**Finding the biaxial strain in the (001) plane that gives SiC3 (P-4m2) a chosen minimum direct gap**

Task: find the biaxial strain in the (001) plane that gives SiC3 (P-4m2) a minimum direct gap of 2.649 eV, within 0.009 eV. The answer comes from G0W0@PBE calculations done in VASP 6.6.1. The structures were relaxed with a different method, PBEsol, before these calculations. The available settings are -2, -1, 0, +1 and +2 %, and no others can be run.

The search starts at 0 %. The result is 2.731 eV. That is too high. One run does not show which way to go, so a second run is made at -2 %. It gives 2.817 eV. A straight line through the last two points crosses the target at about +1.9 %. Of the available settings, +2 % is nearest. It gives 2.645 eV. That meets the target within the tolerance, so the search finishes with three runs.

The table below lists every run described above, in the order in which it was made.

```
strain (%)  minimum direct gap (eV)
0                             2.731
-2                            2.817
2                             2.645
```